AlIn2SbAs2 (P3m1): setting the density by biaxial strain in the (0001) plane

Goal: find the biaxial strain in the (0001) plane at which AlIn2SbAs2 (P3m1) has a density of 5.03 g/cm³ within 0.01 g/cm³, using MACE-MPA-0 calculations in MACE 0.3.16. Sampling is restricted to -2.4, -1.6, -0.8 and 0 %, with nothing in between.

With 0 % as the starting point, the value is 4.98 g/cm³. The value so far is too low. Since stretching a crystal usually lowers its density, the next run moves to -0.8 %, which gives 5.04 g/cm³. The target of 5.03 g/cm³ is met within the tolerance, and the search is complete after two runs. Between the runs, an interpolation places exactly 5.03 g/cm³ at about -0.667 %.